Pressure of BP (zinc blende) as a function of biaxial strain in the plane normal to [001]

At which biaxial strain in the plane normal to [001] does the pressure of BP (zinc blende) reach 6.10 GPa, within 0.30 GPa? This is determined by calculations with PBE in the unnamed plane-wave code. No settings other than -3, -2.5, -2, -1, -0.5, +1.5 and +2.5 % were considered in the calculations.

The value obtained in the first run, at -0.5 %, is 1.30 GPa. The next run used -2.5 %, which gave 6.94 GPa. This setting was chosen on the side indicated by physics, since stretching a crystal lowers the pressure in it and the preceding value was too low. A linear estimate through the last two results gives about -2.20 %. The closest available setting, -2 %, is used next and yields 5.46 GPa. No setting met the tolerance. The target 6.10 GPa lies between the results for the neighbouring settings -2.5 % and -2 %, but neither result falls within the tolerance. The closest result, 5.46 GPa, was obtained with -2 %. A linear interpolation between the two results reaches the target at about -2.22 %.